The question addressed here is at which biaxial strain in the (010) plane the volume per atom of TaNbP2 (Imm2) reaches 15.414 Å³, within 0.020 Å³. It is answered by PBEsol calculations in CP2K. Runs can be performed at -1, -0.5, 0, +0.5 and +1 % and at no other settings.

A first calculation at 0 % gives 15.598 Å³. The current value is too high. It is known that stretching a crystal usually gives it more volume. The search therefore moves to -0.5 %, which yields 15.505 Å³. A linear estimate from the last two runs gives about -0.99 %. Since -1 % is the nearest available setting, it is used next, yielding 15.420 Å³. This value meets the target of 15.414 Å³ within the tolerance, and no further run is needed.

A complete record of the runs described above, in the order in which they were made, is given in the following table.

\begin{tabular}{lr}
\hline
strain (\%) & volume per atom (Å³) \\
\hline
0 & 15.598 \\
-0.5 & 15.505 \\
-1 & 15.420 \\
\hline
\end{tabular}